At which strain along [0001] under uniaxial stress would the density of GaInO3 (R32) come to 6.845 g/cm³, within 0.005 g/cm³? This was determined by r2SCAN calculations in VASP. Calculations could be carried out only at -1.5, -0.75, 0, +0.75 and +1.5 %.

Starting at -1.5 %, the calculated value was 6.939 g/cm³.

Because stretching a crystal usually lowers its density, a result that was too high indicated which side to search next. The workflow ran -0.75 % and obtained 6.912 g/cm³.

Continuing in the same direction, the next run was made at 0 %. The result was 6.885 g/cm³.

The last step had gone the right way but not far enough, so the next run was made at +0.75 %, further on. It gave 6.860 g/cm³.

Following a straight line through the last two points, the target was expected at about +1.20 %. The next run, at +1.5 %, gave 6.835 g/cm³.

Between the neighbouring settings +0.75 % and +1.5 % the result crossed the target of 6.845 g/cm³, but neither setting gave a value within the tolerance, so no setting was found. The closest was +1.5 % at 6.835 g/cm³. On a straight line between the two results, the target was reached at about +1.20 %.